Aim: find the share of S replaced by Te at which Li3NbS4 (P-43m) has a density of 1.84 g/cm³, within 0.10 g/cm³, using PBEsol in VASP 6.6.1. We can run at 0, 25, 50, 75 and 100 % only.

Starting at 100 % gives 3.75 g/cm³. Because the first run already sits at the end of the available range and its result is too high, the search continues on the one remaining side with 75 %, which yields 3.42 g/cm³.

The step helped but was too small, so 25 % is tried next and gives 2.46 g/cm³. Right direction, not far enough. Next is 0 %, which gives 1.85 g/cm³. The target, 1.84 g/cm³, is reached within tolerance, so the search ends here after four runs.